### Selecting from crystals that contain scandium by effective electron mass

Calculations with r2SCAN+rVV10 in the unnamed plane-wave code are used to find which of 12 crystals that contain scandium has an effective electron mass of 0.328 mₑ to within 0.020 mₑ, treating one candidate at a time.

The table below lists the band gap of each candidate, as obtained in earlier calculations.

| candidate | band gap (eV) |
|---|---|
| Y5Sc3In4N12 (I-4m2) | 0.9 |
| Sc4GaN5 (Immm) | 0.8 |
| YScAl2O6 (R3) | 5.1 |
| Sc2TaVO8 (I-4) | 2.8 |
| Sc2GaInO6 (R3) | 4.4 |
| ScInO3 (R-3) | 3.9 |
| ScIn2Cu3O6 (C2/m) | 1.4 |
| Sc6BN7 (C2/m) | 0.5 |
| Sc4InN5 (Immm) | 1.0 |
| Sc3BiTe2Se4 (Cm) | 1.1 |
| ScAl2BiO6 (R3) | 3.4 |
| ScAlGa2O6 (P1) | 3.8 |

The choice of the next candidate is guided by earlier results for crystals that contain scandium, in which a larger band gap is mostly accompanied by a larger effective electron mass.

1. The search starts with YScAl2O6, for which the calculation gives 0.848 mₑ.
2. Because the result lies above the target, the choice falls on a crystal with a smaller band gap, namely ScInO3 (3.9 eV). The calculated value is 0.450 mₑ.
3. From the last two results, a straight line gives a band gap of about 3.5 eV as the estimate for the target. The candidate closest to it among those remaining is ScAl2BiO6 (3.4 eV), for which the calculation gives 0.605 mₑ.
4. Against the expected tendency, ScAl2BiO6 takes the result further from the target. The band gap evidently does not determine the outcome alone, and the search goes on. As the value is too high, a candidate with a smaller band gap is selected, namely Sc2TaVO8, with 2.8 eV. Its result is 3.417 mₑ.
5. The value for Sc2TaVO8 lies further from the target than before, although the rule of thumb suggested otherwise. Factors other than the band gap therefore play a role. The search is continued. To bring the result down, a candidate with a smaller band gap is needed. The next calculation is for Sc6BN7, with a band gap of 0.5 eV, and gives 0.293 mₑ.
6. Joining the last two results by a straight line places the target near a band gap of 0.5 eV. Among the candidates left, Sc4GaN5 (0.8 eV) is the closest, and its calculation yields 0.318 mₑ.

After six runs, Sc4GaN5 is found to meet the target, with 0.318 mₑ.